We need the biaxial strain in the (0001) plane that brings the density of GeSnSb2Te5 (R3m) to 6.32 g/cm³, within 0.02 g/cm³. Runs are made with rev-vdW-DF2 in VASP. Runs are possible at -3.6, -2.4, -1.2 and 0 % only.

Start at 0 %. Result: 6.19 g/cm³.

Current result: too low. From physics, stretching a crystal usually lowers its density. So the search moves to -2.4 %. Result: 6.35 g/cm³.

The target lies between the results at -2.4 % and 0 %. Next is -1.2 %, between them. It gives 6.27 g/cm³.

No available setting hits the target. 6.32 g/cm³ lies between the results of the adjacent settings -2.4 % and -1.2 %, and both are outside the tolerance. The nearer one is -2.4 %, at 6.35 g/cm³. A linear estimate places the target at about -2.0 %.